This search goes through 12 point defects in crystals that contain gallium to find one whose substitution energy is 1.8 eV, within 0.2 eV. Candidates are run one at a time with PBEsol in VASP 6.6.1.

We start from the change in volume per atom of the candidates, taken from earlier calculations and collected in the table below.

```
candidate,crystal structure,defect,change in volume (%)
AlGaAg2O4,P-3m1,"Ge-doped, cell of 32 atoms",1.0
GaIn2SbAs2,P3m1,"Sn-doped, cell of 24 atoms",1.3
ZnGa4CdO8,F-43m,"Ge-doped, cell of 28 atoms",1.4
GaAl3As4,P-43m,"Zn-doped, cell of 32 atoms",-0.2
Zn2GaCuS4,I-42m,"Sn-doped, cell of 32 atoms",2.5
ScAlGa2O6,R3,"Cd-doped, cell of 40 atoms",2.7
Li3AlGa2O6,C2/m,"Zn-doped, cell of 48 atoms",2.7
MgGaAu,P-62m,"Cu-doped, cell of 27 atoms",-1.8
Ga4In2AsP5,Cm,"Sn-doped, cell of 24 atoms",0.8
Ga2PN,P3m1,"O-doped, cell of 32 atoms",1.2
GaCuSe2,I-42d,"Hg-doped, cell of 32 atoms",3.4
Ga5InP6,P3m1,"Al-doped, cell of 36 atoms",0.1
```

To choose the next candidate, the workflow relies on earlier results for point defects in crystals that contain gallium: in these, a larger change in volume per atom mostly comes with a higher substitution energy. First up is Cd-doped ScAlGa2O6, with a result of 4.3 eV. That is too high, so the next candidate has a smaller change in volume per atom: Sn-doped Ga4In2AsP5, with 0.8 %. It gives 0.9 eV. Drawing a straight line through the last two results, we expect the target near a change in volume per atom of 1.3 %. The closest remaining candidate is Sn-doped GaIn2SbAs2 at 1.3 %, which gives 0.5 eV. The result for Sn-doped GaIn2SbAs2 does not follow the rule of thumb and moves away from the target. We keep in mind that the change in volume per atom is not the only factor and go on. Since the value is too low, we pick Sn-doped Zn2GaCuS4, whose change in volume per atom is larger at 2.5 %. The calculation gives 1.8 eV. Its result is within the tolerance, so the search stops here with this crystal as the answer.